The question here is at which strain along [1-100] under uniaxial stress the volume per atom of MoAsF (R3m) reaches 16.93 Å³, within 0.01 Å³. We answer it with calculations using rVV10 in VASP. Calculations are available only at the following settings: 0, +0.75, +1.5 and +2.25 %.

At 0 %, the first run gives 16.77 Å³.

At this point the result is too low. It is known that stretching a crystal usually gives it more volume. The search therefore continues with +0.75 %, and the value becomes 16.83 Å³.

The last two runs, joined by a straight line, point to about +2.00 %. The nearest available setting is +2.25 %. It gives 16.93 Å³.

This meets the target within the tolerance. In total the search took three runs.